We search for the thickness of a film with (010) faces that brings the mean nearest-neighbour distance of VWSi4 (Cmmm) to 2.5322 Å within 0.0030 Å, using PBEsol in GPAW 26.7.0. Runs are available at 3.9, 7.8, 11.7 and 15.6 Å and at no other setting.

The first run, at 7.8 Å, gives 2.5057 Å. The first value falls below the target, and a single run leaves the direction open. A run at 11.7 Å gives 2.5241 Å. Since the last step goes the right way but stops short, we move on to 15.6 Å and get 2.5327 Å. That meets the target of 2.5322 Å within the tolerance, and the search stops after three runs.